Using SIESTA 5.4.2 with PBEsol, we calculate the mean nearest-neighbour distance of 14 crystals of four elements one by one until one comes to 2.56 Å, within 0.03 Å. The mean atomic masses of the candidates, known in advance, are:

```
candidate	structure	mean atomic mass (u)
TaFePb2O6	Pmm2	75
In2Ag2SnSb	P-4m2	114
Sr2ZrHfO6	P4mm	54
MgZn2CdO4	Ima2	41
Ti2MoSnS8	C2/m	47
InNi3AuBi	P3m1	116
Cu2Ag3PdSn2	R3m	99
Mg2ZnSe2S	Cmc2_1	51
GaAgSeO	R3m	68
Cd2Hg3Se2S3	R3m	108
Ni6Sn2BiSb	Pmm2	92
Mg2Zn3Te3Se2	R3m	79
Zr2HfSiO8	Pmmm	43
ScNbCo2Sn2	R3m	82
```

Candidates are chosen using a trend seen in earlier results for crystals of four elements. Those with a higher mean atomic mass mostly show a larger mean nearest-neighbour distance.

Starting with GaAgSeO, we obtain 2.37 Å. This is too low, so the next candidate has a higher mean atomic mass: ScNbCo2Sn2, with 82 u. It gives 2.56 Å. This is within the tolerance, so this crystal is the one sought.